At which share of As replaced by P does the Young's modulus of AlGaIn2As4 (Pmm2) come to 89 GPa, within 1 GPa? Calculations with PBE in VASP 6.6.1 are used to answer this. Calculations are available only at the following settings: 0, 25, 50, 75 and 100 %.

At 75 %, the first run yields 93 GPa. This is above the target, and a single run does not show which way to go, so a second run is made at 100 %. It gives 98 GPa.

The linear estimate from the last two runs is about 55 %. The run is made at 50 %, the nearest available setting, and gives 88 GPa. This is within the tolerance, and the search was stopped after three runs.